Calculations with PET-OMAD-S in UPET 0.3.1 are used to locate the biaxial strain in its plane at which the maximum zone-centre phonon frequency without LO shift of PbSe (single layer) reaches 171.95 cm⁻¹ to within 0.80 cm⁻¹. Runs are limited to 0, +1.2, +2.4 and +4.8 %, and no intermediate settings are available.

A first calculation is made at 0 % and gives 163.11 cm⁻¹. A value that is too low at the outermost setting leaves only one direction for the search. The next run therefore used +1.2 %, and the value obtained was 167.55 cm⁻¹.

Drawing a straight line through the two most recent points gives about +2.4 % for the target. The closest setting we can use is +2.4 %, and it yields 171.49 cm⁻¹. The result is within the tolerance of the target value, so no further runs are needed.